Setting the share of Tl replaced by K for a given band gap of LiTlIBr (R3m)

Sought is the share of Tl replaced by K at which LiTlIBr (R3m) has a band gap of 3.2 eV (within 0.1 eV). Calculations with HSEsol in VASP are used for this. All structures had been relaxed beforehand, with PBEsol. The runs are restricted to 0, 33.3, 66.7 and 100 %.

A first run at 66.7 % gives 4.1 eV. The value is too high. Since the direction is not yet known, 0 % is tried next, and 2.5 eV is obtained. Linear estimation from the last two runs points to about 29 %, so 33.3 % is used as the nearest setting. This yields 3.2 eV. The target of 3.2 eV is reached within the tolerance. No further settings were tried.